Strain normal to the plane of RuWO4 (Cmmm) versus biaxial strain in the (001) plane: search for a target value

Target: a strain normal to the plane of -1.32 % for RuWO4 (Cmmm), within 0.30 %. The biaxial strain in the (001) plane is varied, and each run is calculated with PET-MAD-S 1.6 in UPET. The available settings are limited to -2.4, -1.2, +1.2 and +2.4 %.

At -1.2 %, the first run yields 1.70 %.

Because a crystal that is stretched in a plane usually gets thinner across it, a value that is too high points to the next setting, +2.4 %. It gives -2.32 %.

A linear estimate from the last two runs gives about +1.5 %. The closest setting available is +1.2 %, which yields -1.30 %.

The result meets the target of -1.32 % within tolerance, so the search stops here, after three runs.